The mean nearest-neighbour distance of Ti3MoSi2C6 (C2) should come to 1.931 Å, within 0.001 Å. I search over the biaxial strain in the (001) plane, with PBEsol in the unnamed code. Runs are possible at -2, -1, 0, +1 and +2 % only.

I start at -2 %. It gives 1.927 Å. I need to correct a value that is too low. Given that stretching a crystal usually moves its atoms apart, the setting to try is 0 %. It yields 1.935 Å. From a straight line through the last two runs: about -1.0 %. Next run at -1 %, the closest I can use. Result: 1.931 Å. That meets the target: -1 %, with 1.931 Å.